We have 12 films with (110) faces that contain palladium and want one with a net spin moment per atom of 1.7 μB, allowing 0.1 μB. Calculations with r2SCAN in the unnamed plane-wave code are made for one candidate at a time. We did not relax the structures with the same method: that step had already been done with PBEsol. For each candidate, the table lists the density of states near the Fermi level from earlier calculations.

<table>
<tr><th>candidate</th><th>crystal structure</th><th>film</th><th>DOS within 0.2 eV of the Fermi level (states/eV per atom)</th></tr>
<tr><td>Ni5Pd3Ru2(110)</td><td>–</td><td>9 Å, Ru at the surface</td><td>0.98</td></tr>
<tr><td>Mn2FeCuPd2Si2(110)</td><td>–</td><td>8 Å, Cu at the surface</td><td>0.40</td></tr>
<tr><td>CoPd(110)</td><td>Pmmm</td><td>8.5 Å</td><td>0.73</td></tr>
<tr><td>InNi6Pd(110)</td><td>–</td><td>8 Å, In at the surface</td><td>0.93</td></tr>
<tr><td>NiAuPd2(110)</td><td>–</td><td>8 Å, Au at the surface</td><td>0.94</td></tr>
<tr><td>Mn2CrFePd2Si2(110)</td><td>–</td><td>8 Å, Cr at the surface</td><td>0.51</td></tr>
<tr><td>Ni6PdPt(110)</td><td>–</td><td>8 Å, Pt at the surface</td><td>1.02</td></tr>
<tr><td>MnCoNiPd(110)</td><td>–</td><td>8 Å, Co at the surface</td><td>0.60</td></tr>
<tr><td>Mn2NiPd(110)</td><td>–</td><td>8 Å, Mn at the surface</td><td>0.54</td></tr>
<tr><td>MnFePdSi(110)</td><td>F-43m</td><td>8.2 Å</td><td>0.56</td></tr>
<tr><td>Ni5Pd3Pt2(110)</td><td>–</td><td>9 Å, Pt at the surface</td><td>1.14</td></tr>
<tr><td>Ni3Pd(110)</td><td>Pmmm</td><td>8.3 Å</td><td>1.09</td></tr>
</table>

We let earlier results for films with (110) faces that contain palladium guide the choice. In those, a higher density of states near the Fermi level mostly came with a smaller net spin moment per atom. Starting with Ni3Pd(110), we obtain 0.7 μB. Too low, then, and so the next candidate should have a lower density of states near the Fermi level. We take MnCoNiPd(110) (0.60 states/eV per atom) and find 1.7 μB. This is the crystal we were looking for, and the search ends here after two runs.